The target is a maximum zone-centre phonon frequency without LO shift of 466 cm⁻¹ for SnO (P4/nmm), with a tolerance of 3 cm⁻¹. The setting varied is biaxial strain in the (001) plane. Each run is a PBE+D3(BJ) calculation in VASP 6.6.1. The settings that can be computed are -1.6, -0.8, 0, +0.8 and +1.6 %.

Starting at -1.6 % gives a value of 480 cm⁻¹.

The search began at the end of the range. That first value was too high. So the remaining settings all lie on one side. Next comes -0.8 %, which gives 466 cm⁻¹.

This is within the tolerance of the target. The search ends.